At which share of Ni replaced by Co does the lattice parameter c of Ni3PtGe4 (Pm) come to 5.965 Å, within 0.009 Å? This is answered with PBEsol in VASP. Values can be obtained at 0, 33.3, 66.7 and 100 %, but not in between.

The first setting is 33.3 %. It gives 5.895 Å.

The result is too low, but one run cannot show which way to move. A second run at 0 % gives 5.875 Å.

The value moved away from the target. So the next run is at 66.7 %, on the other side. It gives 5.969 Å.

This meets the target of 5.965 Å within the tolerance. The search is complete.

Interpolating between the runs gives about 64.9 % for exactly 5.965 Å.